## Finding the share of S replaced by Se at which Sn2Pb3S5 (C2/m) reaches a target volume per atom

The aim here is to find the share of S replaced by Se at which the volume per atom of Sn2Pb3S5 (C2/m) equals 28.96 Å³ to within 0.09 Å³. The calculations use PET-OMat-S as implemented in UPET. Calculations are available only at 0, 40, 60, 80 and 100 %.

A first calculation at 60 % yields 28.25 Å³. A value below the target after one run leaves the direction open, so the next run is placed at 100 %. The result is 29.13 Å³. Because the target lies between the values at 60 % and 100 %, the search continues at 80 %, where the result is 28.67 Å³. The search ends without a suitable setting. The target 28.96 Å³ lies between the results for the neighbouring settings 80 % and 100 %, but neither falls within the tolerance. The closest is 100 %, with 29.13 Å³, and a straight line between the two results reaches the target at about 93 %.